**Which of the crystals of space group P1 that contain selenium has the desired minimum direct gap**

This section searches 12 crystals of space group P1 that contain selenium for one with a minimum direct gap of 0.558 eV, to within 0.100 eV. Candidates are calculated one at a time with HSE06@PBE in GPAW 26.7.0. Structural relaxation had been carried out with PBEsol before the properties were calculated. The known values of the mean atomic mass for the candidates are collected in the following table.

<table>
<tr><th>candidate</th><th>mean atomic mass (u)</th></tr>
<tr><td>Ge2PbTe2Se</td><td>114.4</td></tr>
<tr><td>Na6AsPSe4S4</td><td>43.0</td></tr>
<tr><td>La3Y3TaNbSe14</td><td>93.8</td></tr>
<tr><td>Li4H4SeSO10</td><td>15.1</td></tr>
<tr><td>GeSnSeS3</td><td>61.1</td></tr>
<tr><td>ZnBe2Cd3Se6</td><td>74.5</td></tr>
<tr><td>SiGeSeS3</td><td>46.0</td></tr>
<tr><td>SiSeS</td><td>46.4</td></tr>
<tr><td>Ge2SnTe2Se</td><td>99.7</td></tr>
<tr><td>GePbSeS3</td><td>75.8</td></tr>
<tr><td>Te2Se7</td><td>89.8</td></tr>
<tr><td>Te4Se5</td><td>100.6</td></tr>
</table>

For crystals of space group P1 that contain selenium, it is known from earlier results that the mean atomic mass and the minimum direct gap mostly move in opposite directions: those with a higher mean atomic mass tend to have a smaller minimum direct gap. This served as a guide in choosing.

The search begins with SiSeS, for which the calculation gives 3.580 eV. The value exceeds the target, and the search therefore moves to a higher mean atomic mass. For Ge2SnTe2Se, with a mean atomic mass of 99.7 u, the result is 0.557 eV. This crystal is therefore the one that was sought, found after two runs.